Which of 16 crystals of two elements has a longitudinal speed of sound of 5.331 km/s, within 0.100 km/s? We calculate the longitudinal speed of sound with MACE-MPA-0 in MACE, one candidate at a time. The volume per atom of each candidate is known from earlier calculations and is listed below.

```
candidate           volume per atom (Å³)
SbO (Pm-3m)                         17.0
Ni3Tc (Cu3Au type)                  12.0
InAs (wurtzite)                     29.7
TiC (zinc blende)                   13.1
Sr3Ca5 (I4/mmm)                     46.9
NaCl (rock salt)                    23.3
Ti3Zn (Cu3Au type)                  16.2
SiGe11 (P3m1)                       23.1
GaFe5 (Cmmm)                        12.2
V7Ni (I4/mmm)                       13.0
Pd3Ir (Cu3Au type)                  14.9
NbW6 (C2/m)                         16.3
In4Au (Ccce)                        25.7
Ge3Sn5 (P-43m)                      30.4
Co3Pd2 (I4/mmm)                     12.9
V2Mo (cubic Laves)                  14.2
```

We can narrow the search with a trend seen in earlier results for crystals of two elements: those with a larger volume per atom mostly have a lower longitudinal speed of sound.

We begin with InAs. Its longitudinal speed of sound comes out as 3.942 km/s. Since the result is below the target, we look for a smaller volume per atom. SiGe11, at 23.1 Å³, gives 5.165 km/s. Too low. The next choice is SbO, with a smaller volume per atom of 17.0 Å³, and it yields 4.853 km/s. The result for SbO went the wrong way, despite the rule of thumb. The volume per atom alone does not settle the question, so we keep searching. Since the result is below the target, we look for a smaller volume per atom. V2Mo, at 14.2 Å³, gives 6.323 km/s. Drawing a straight line through the previous two points, the target should be near a volume per atom of 16.1 Å³. The nearest remaining candidate is Ti3Zn, at 16.2 Å³, which gives 5.307 km/s. With a result this close to 5.331 km/s, this crystal is the answer, found after five runs.